Reaching a set volume per atom in MgSiO3 (R32) by changing the strain along [1-100] under uniaxial stress

The question is at which strain along [1-100] under uniaxial stress the volume per atom of MgSiO3 (R32) reaches 8.79 Å³, within 0.01 Å³. We answer it with MACE-MPA-0+D3(BJ) calculations in MACE. Only -2.4, -1.2, 0, +1.2 and +2.4 % are possible settings for a run here.

At 0 % the result is 8.74 Å³.

We are too low at the moment. We know that stretching a crystal usually gives it more volume. That points to +1.2 %, which gives 8.79 Å³.

This is close enough to 8.79 Å³, within the tolerance. The search ends after two runs.